## Searching crystals of three elements for a crystal with a given minimum direct gap

Our aim is a crystal with a minimum direct gap of 5.8 eV, within 0.2 eV, among 12 crystals of three elements. We calculate candidates one after the other with rSCAN in VASP. The table shows the mean nearest-neighbour distance of every candidate, taken from earlier calculations.

| candidate | mean nearest-neighbour distance (Å) |
|---|---|
| ZnSiN2 (P3m1) | 1.77 |
| CaCO3 (R-3c) | 1.50 |
| Al4SbAs3 (P-43m) | 2.50 |
| Ru4Si3Ge (R3) | 2.40 |
| Li6Br3N (Fm-3m) | 2.22 |
| CaZrO3 (cubic perovskite) | 2.22 |
| Al3As2P (P3m1) | 2.41 |
| Ga4As3P (Cm) | 2.41 |
| AlGa2P3 (Imm2) | 2.36 |
| LiPF4 (P-43m) | 1.84 |
| HgPt3O6 (Cmmm) | 2.04 |
| AlBN2 (P-4m2) | 1.69 |

The search relies on earlier results for crystals of three elements, in which a larger mean nearest-neighbour distance mostly comes with a smaller minimum direct gap.

We start with AlGa2P3, which gives 2.3 eV. To bring the value up, we take AlBN2, a crystal with a smaller mean nearest-neighbour distance of 1.69 Å. The result is 3.6 eV. We are below the target and move to a smaller mean nearest-neighbour distance: CaCO3, at 1.50 Å, yields 5.8 eV. The result identifies this crystal as the one sought, which completes the search.